Finding the thickness of a film with (001) faces at which TiSe (Pnma) attains a target surface energy

This section determines the thickness of a film with (001) faces at which TiSe (Pnma) has a surface energy of 1.125 J/m², to within 0.002 J/m², using r2SCAN calculations in the unnamed code. Only a fixed set of settings could be run, namely 6.3, 9.4, 12.5 and 15.7 Å.

The starting point was 6.3 Å, where the value came out as 0.846 J/m².

Since the first result, taken at the outermost setting, was too low, only one direction was left to explore. The next run used 12.5 Å and returned 1.126 J/m².

This is within the tolerance, so the search ended there after two runs.